The question: which of 11 sheets that contain zirconium has an ionisation energy of 5.95 eV, within 0.03 eV? The ionisation energy is calculated with r2SCAN in VASP 6.6.1, for one candidate at a time. Below is the band gap for each candidate. These values come from earlier calculations.

| candidate | band gap (eV) |
|---|---|
| Zr3Te2Se3S | 0.32 |
| ZrHf3Se8 | 0.95 |
| Zr2HfTiS8 | 1.14 |
| Zr3Se2S4 | 1.30 |
| ZrS3 | 1.54 |
| ZrSe2 | 0.90 |
| ZrPt2Se2S4 | 1.40 |
| ZrHf3Se5S3 | 0.98 |
| Zr3TiS8 | 1.13 |
| ZrNCl | 2.20 |
| ZrHf3Se6S2 | 0.99 |

Among sheets that contain zirconium, a larger band gap mostly goes with a higher ionisation energy. We use this to choose the next candidate. We begin with ZrHf3Se6S2. It gives 6.06 eV. This is above the target. Next comes ZrHf3Se8, whose band gap is smaller: 0.95 eV. It gives 5.95 eV. That is the crystal we wanted. It took two runs.